A screen of crystals that contain selenium for a chosen effective hole mass

The task is to find, among 12 crystals that contain selenium, a crystal with an effective hole mass of 0.307 mₑ within 0.020 mₑ. We calculate one candidate after another with PBEsol, using GPAW. The crystal structures come from an earlier relaxation with r2SCAN. Earlier calculations give the band gap of each candidate, as listed below.

| candidate | structure | band gap (eV) |
|---|---|---|
| Mg3Te2Se | C222 | 1.068 |
| K2Na2H4Se3S | Cm | 2.418 |
| CaCu2SiSeS3 | Cm | 1.382 |
| Pb6Te3SeS2 | Cm | 0.637 |
| Ca3SeS2 | P-6m2 | 1.847 |
| K2Na2H4SeS3 | Cm | 2.739 |
| BeCd2SeS2 | P3m1 | 0.814 |
| VCu3SeS3 | R3m | 0.910 |
| CuBSeS | P-4 | 1.702 |
| Cd2PbSe3 | P3m1 | 0.821 |
| MgCu2SiSe3S | Cm | 0.866 |
| Zn3CdTeSeS2 | Cm | 0.387 |

To choose the next candidate, I rely on earlier results for crystals that contain selenium: those with a larger band gap mostly have a larger effective hole mass.

We begin the search with Zn3CdTeSeS2. Its effective hole mass comes out as 0.239 mₑ. Since the last value is too low, the next candidate is Pb6Te3SeS2, with a larger band gap of 0.637 eV. We obtain 0.172 mₑ. With Pb6Te3SeS2, the result moves the wrong way, contrary to the rule of thumb. This shows that more than the band gap matters, so we keep searching. With the result below the target, we turn to a larger band gap. The candidate Mg3Te2Se has a band gap of 1.068 eV and gives 0.519 mₑ. The last two results suggest, by a straight line, a band gap of about 0.805 eV for the target. Among the candidates left, BeCd2SeS2 (0.814 eV) is nearest, and its result is 0.300 mₑ. The search stops here, after four runs, because this crystal meets the target closely enough.